For In2Ge2O7 (C2/m), we look for the strain along [010] under uniaxial stress that gives a uniaxial stress of −1.05 GPa, accepting a deviation of 0.20 GPa. The runs are done with UPET 0.3.1 at the PET-OMat-S level. For this question, only the settings -2, -1, +1 and +2 % are open to us in the runs.

We begin with +1 %, which yields 1.00 GPa. Known from physics: more stretching needs more tensile stress. With the current value too high, the search moves to −2 % and obtains −1.83 GPa. A straight line through the last two runs reaches the target at about −1.2 %. The nearest available setting is −1 %, which gives −0.92 GPa. With this, the target of −1.05 GPa is met within the tolerance, and the search stops.